## Choosing the biaxial strain in the (001) plane at which FeNiRu2 (C2/m) attains a required maximum atomic spin moment

For FeNiRu2 (C2/m), which biaxial strain in the (001) plane gives a maximum atomic spin moment of 2.481 μB, within 0.010 μB? We answer this with calculations in SIESTA, using PW91. The geometries were not relaxed with the method used here but beforehand with PBEsol. Runs are possible at -2.4, -1.2, 0, +1.2 and +2.4 % and at no other settings.

At 0 %, the starting point, the result is 2.335 μB. The value is too low. A single run cannot tell us in which direction to move, so we try -2.4 % next, which gives 2.204 μB. Drawing a straight line through the last two results, we expect the target at about +2.7 %. The nearest setting we can use is +2.4 %. It gives 2.474 μB. Since this is close enough to 2.481 μB, the search ends at this point.